Calculations with MS2 in VASP were run on 11 crystals that contain magnesium, one at a time, to find one whose band gap reached 7.23 eV within 0.30 eV. For each candidate the formation energy had been calculated before. The table gives these values.

```
candidate,formation energy (eV/atom)
MgMnTeSe (Pmm2),-0.79
MgVN2 (P6_3/mmc),-1.06
Li2MgHg (Heusler),-0.30
CaMg2N2 (P-3m1),-0.88
MgHgTeSe (Pmm2),-0.64
Li2MgIn (Heusler),-0.25
MgSiO3 (R-3),-2.90
Mg2AlTl (F-43m),0.11
MgGeN2 (P3m1),-0.44
Li6MgCl8 (Fm-3m),-1.94
Mg4HfTiS8 (P222_1),-1.53
```

Earlier results for crystals that contain magnesium showed that those with a higher formation energy mostly had a smaller band gap. This guided the choice of candidates. Started with Li2MgHg, which gave 0.00 eV. Too low, so a crystal with a lower formation energy was taken next: Li6MgCl8 (formation energy -1.94 eV/atom). It gave 7.03 eV. That matched the target of 7.23 eV within the tolerance, and the search among crystals stopped here.